Biaxial strain in the (110) plane as a means of fixing the volume per atom of Ba2ZrTiO6 (Fm-3m)

The question is at which biaxial strain in the (110) plane the volume per atom of Ba2ZrTiO6 (Fm-3m) comes to 13.44 Å³ to within 0.03 Å³. It is answered by calculations with rigid-ion Morse in LAMMPS. The protocol allows calculations at -1.6, -0.8, 0, +0.8 and +1.6 % and at no intermediate or further settings.

At 0 % the first result is 13.71 Å³.

At this stage the result is too high, and stretching a crystal usually gives it more volume. Setting -0.8 % is therefore run next. It gives 13.57 Å³.

On a linear estimate the target lies at about -1.54 %. Of the settings available, -1.6 % is nearest. It gives 13.43 Å³.

With this result inside the tolerance, the search is concluded.